For WMo (Cmmm), the task is to find the share of Mo replaced by Nb at which the lattice parameter c comes to 4.452 Å, give or take 0.001 Å. The runs were done with PBEsol in Quantum ESPRESSO. Since the calculations can only be done at 0, 6.25, 12.5 and 25 %, the question really comes down to which of these settings gets closest.

The first run, at 6.25 %, gives 4.448 Å. That lies below the target, and from one run there is no way to know the right direction. So I checked 25 %, and it gives 4.468 Å. Drawing a straight line through the last two results puts the target at roughly 10.0 %. The closest setting I could use is 12.5 %, and it gives 4.452 Å. This result is within the tolerance, which ends the search.